This part of the work searches over pressure for Pb (fcc) until its linear thermal expansion coefficient at 300 K matches 27.0 ×10⁻⁶/K to within 0.4 ×10⁻⁶/K, using PET-OMAD-S calculations in UPET. We can carry out the calculations at 0, 1, 2 and 4 GPa, and at no other settings.

The first run, at 0 GPa, gives 31.6 ×10⁻⁶/K. A value that is too high from the very end of the range narrows things down to one side. Our next run therefore used 2 GPa, and it returned 26.9 ×10⁻⁶/K. That is within the tolerance, so the search ends here after two runs.